**Finding the uniaxial strain along z that gives GaN (wurtzite) the wanted band gap**

Task: find the uniaxial strain along z at which the band gap of GaN (wurtzite) reaches 1.47 eV, within 0.02 eV. Each trial is a PBE calculation in the unnamed plane-wave code. Runs can only be set up at the following settings: 0, +0.6, +1.2, +1.8, +2.4 and +3 %.

The search begins at +0.6 %, which gives 1.65 eV. With the result above the target and only one run done, the direction is unclear. A run at +1.8 % gives 1.53 eV.

Taking a straight line through the last two points, the target falls at about +2.40 %. Running at the nearest setting, +2.4 %, gives 1.46 eV. Since this is within the tolerance, no further runs are needed. In total the search took three runs.